For Cs2Se (P6_3/mmc), I searched for the pressure that gives a minimum direct gap of 2.18 eV within 0.02 eV, using PBE in VASP. The setting can only take the values 0, 0.5, 1 and 2 GPa.

At 0 GPa the result is 1.84 eV.

Too low at the extreme setting means the remaining settings are all on one side. The next run uses 0.5 GPa and returns 1.95 eV.

Fitting a line through the last two results puts the target near 1.55 GPa. I ran the nearest setting, 2 GPa: 2.19 eV.

That is close enough to 2.18 eV to be within the tolerance, so no further runs are needed.